Calculations with r2SCAN in VASP serve to locate the share of Se replaced by Te at which Zn3HgSe4 (Cm) reaches a lattice parameter c of 7.242 Å, within 0.030 Å. Runs are possible at 0, 25, 50, 75 and 100 % only, so the answer has to be one of these settings.

The search begins at 0 %, with a result of 7.093 Å. Starting at the edge of the range produced a result that was too low. The search therefore continues on the one remaining side with 50 %, for which the calculation gives 7.339 Å.

From a linear estimate through the last two runs, the target lies near 30 %, so the next run is at 25 %, the closest setting available. It gives 7.232 Å. Here the target of 7.242 Å is met within the tolerance, after three runs in total.